## Worked solution: matching the band gap of NbInO4 (Cmmm) by choice of biaxial strain in the (010) plane

The task is to find the biaxial strain in the (010) plane that brings the band gap of NbInO4 (Cmmm) to 1.775 eV within 0.010 eV. I use PBE in SIESTA for each run. Runs are only possible at 0, +1.2, +2.4 and +3.6 %.

I start at 0 %, which gives 1.859 eV. Starting from the extreme setting gave a value that is too high, so I move inward to +1.2 %. The result is 1.771 eV. This is within the tolerance, so the search ends here after two runs. Interpolation between the runs places exactly 1.775 eV near +1.15 %.